Target: a formation energy of -1.68 eV/atom ± 0.10 eV/atom for SiGeO4 (I-4). The setting varied is share of O replaced by S, and each run is a MACE-MPA-0 calculation in MACE. The available settings are limited to 0, 25, 50, 75 and 100 %.

A first calculation at 25 % returns -1.86 eV/atom.

The result is under the target, but one run alone gives no direction. At 75 %, the value is -0.88 eV/atom.

The target lies between the results at 25 % and 75 %, so 50 %, between the two, is tried next. It gives -1.35 eV/atom.

Neither 25 % nor 50 % gives a result within the tolerance, although -1.68 eV/atom lies between them. Of the two, 25 % is nearer, with -1.86 eV/atom. A linear estimate between the two results puts the target at about 34 %.